We ask which of 9 crystals of space group Amm2 that contain nitrogen has a formation energy of -0.58 eV/atom, within 0.04 eV/atom. We compute the formation energy for one candidate at a time with r2SCAN+SOC in the unnamed code. For each candidate, the volume per atom is known from previous calculations. These values are shown below.

```
candidate  volume per atom (Å³)
ZrW2MoN2                   13.2
Ta5Nb3N8                   10.6
Ta5Mo3N8                   10.4
Zr3Ta5N8                   11.1
ZrTiW2N2                   13.2
ZrNbW2N2                   13.5
Ta5V3N8                     9.9
ZrVW2N2                    12.7
Hf3Ta5N8                   10.9
```

The choice of candidates follows a trend in earlier results for crystals of space group Amm2 that contain nitrogen. There, a larger volume per atom mostly comes with a higher formation energy.

The search begins with Ta5V3N8. Its formation energy is -1.24 eV/atom. This falls short of the target. The next candidate has a larger volume per atom. We choose ZrVW2N2, with 12.7 Å³, which yields -0.56 eV/atom. This lies within the tolerance, so this crystal is the one looked for.